## Search among crystals that contain lead for a given minimum direct gap

Goal: find which of 11 crystals that contain lead has a minimum direct gap of 2.385 eV, within 0.080 eV. The minimum direct gap is calculated for one candidate at a time with LDA in SIESTA. Earlier calculations give the mean nearest-neighbour distance of every candidate:

| candidate | structure | mean nearest-neighbour distance (Å) |
|---|---|---|
| Mg5PbSe3S3 | Cm | 2.49 |
| CdPbTe2 | P3m1 | 2.86 |
| CsPbF3 | cubic perovskite | 2.56 |
| Li8PbO6 | R-3 | 1.92 |
| RbNaPb2I6 | P4/mmm | 3.34 |
| TiSnPb2O6 | P4mm | 2.07 |
| TiSnPb2O6 | P4/mmm | 2.12 |
| ScPbSe2I | I-4m2 | 2.74 |
| RbNaPb2Br6 | P4/mmm | 3.13 |
| Hg2PbTe2Se | Imm2 | 2.79 |
| BePbSeS | P3m1 | 2.30 |

Guide for the choice: in earlier results for crystals that contain lead, mean nearest-neighbour distance and minimum direct gap mostly move in opposite directions, a larger mean nearest-neighbour distance with a smaller minimum direct gap.

The first candidate is RbNaPb2I6. Its minimum direct gap comes out as 1.037 eV.

Since the value is too low, CsPbF3 is tried next for its smaller mean nearest-neighbour distance of 2.56 Å. It gives 2.388 eV.

This is the crystal sought, and the search ends.